Using PBE in VASP 6.6.1, the biaxial strain in the (0001) plane was adjusted from run to run to bring the volume per atom of Ga3B2SbAs4 (R3m) to 20.46 Å³, within 0.05 Å³. The available settings are limited to -1, 0, +1 and +2 %.

Run 1 is at 0 % and gives 20.81 Å³.

The value so far is too high. Since stretching a crystal usually gives it more volume, the next run used −1 %, which gave 20.48 Å³. This meets the target within the tolerance, and the search finished after two runs.